Using r2SCAN calculations in VASP 6.6.1, one crystal at a time, we look among 11 crystals that contain aluminium for a density of 6.979 g/cm³, within 0.100 g/cm³. Before any calculation, the mean atomic mass of all candidates is known. It is listed below.

| candidate | structure | mean atomic mass (u) |
|---|---|---|
| Al3IrW | I4mm | 91 |
| Al4SbAs3 | Pmm2 | 57 |
| GaAlN2 | I-42d | 31 |
| La2YAlO6 | P3m1 | 49 |
| GaAl3N4 | Cm | 26 |
| Al2GaIn2B3P8 | Pm | 40 |
| MgAlAu | half-Heusler | 83 |
| Al4As3N | P-43m | 43 |
| AlPS4 | I-4 | 31 |
| Ti3Al5 | Pmmm | 35 |
| Al2Ga2SbAs2P | Aem2 | 62 |

For crystals that contain aluminium, earlier results indicate that mean atomic mass and density mostly rise together: those with a higher mean atomic mass tend to have a higher density. We let this steer the search. For AlPS4, our first candidate, the result is 2.272 g/cm³. That falls short, so we pick a candidate with a higher mean atomic mass, namely MgAlAu (83 u), which yields 6.984 g/cm³. This is the crystal we were looking for, and it took two runs to find it.